**Selection from crystals that contain mercury on the basis of maximum zone-centre phonon frequency without LO shift**

Which of 10 crystals that contain mercury has a maximum zone-centre phonon frequency without LO shift of 279.2 cm⁻¹, within 5.0 cm⁻¹? Candidates are calculated one by one, using r2SCAN in GPAW.

For guidance, the mean atomic mass of each candidate, already known, is tabulated below.

\begin{tabular}{lrr}
\hline
candidate & structure & mean atomic mass (u) \\
\hline
Hg4TeSe3 & P-43m & 146 \\
ZnHgSe2 & P6\_3mc & 106 \\
CdHgS2 & P-4m2 & 94 \\
ZnHgTeS & R3m & 106 \\
HgCdTe2 & P3m1 & 142 \\
Hg2SeS & P6\_3mc & 128 \\
LiMgHg & half-Heusler & 77 \\
LiHg & CsCl type & 104 \\
HgS & P6\_3mc & 116 \\
GaAuHg2Te4 & I-4 & 147 \\
\hline
\end{tabular}

For crystals that contain mercury, previous results indicate that the maximum zone-centre phonon frequency without LO shift is mostly lower where the mean atomic mass is higher. The choice of the next candidate follows this trend. The first calculation, for ZnHgSe2, yields 228.8 cm⁻¹. This is below the target, so a crystal with a lower mean atomic mass was chosen next: CdHgS2, whose mean atomic mass is 94 u. It gives 279.0 cm⁻¹. This crystal fits the target, and the search stops here.